This search covers 8 crystals of space group P2_1/m. It seeks a band gap of 1.40 eV (tolerance 0.10 eV) and calculates it with r2SCAN+rVV10 in VASP for one candidate at a time. The structures used here were relaxed with rev-vdW-DF2 in advance.

Already available for all candidates is the mean atomic mass:

| candidate | mean atomic mass (u) |
|---|---|
| Pb3SO6 | 75 |
| MoTe2 | 117 |
| Pb3SeO6 | 80 |
| WMoO6 | 47 |
| Pb3TeO6 | 85 |
| TiSnTeSe3 | 89 |
| SnPbO2 | 89 |
| MoO3 | 36 |

Earlier results for crystals of space group P2_1/m show that those with a higher mean atomic mass mostly have a smaller band gap. This guides the choice here. For TiSnTeSe3, the first candidate, the result is 0.00 eV. Below the target. A lower mean atomic mass is tried with WMoO6 (47 u), which gives 1.42 eV. With this result the search is complete: this crystal meets 1.40 eV.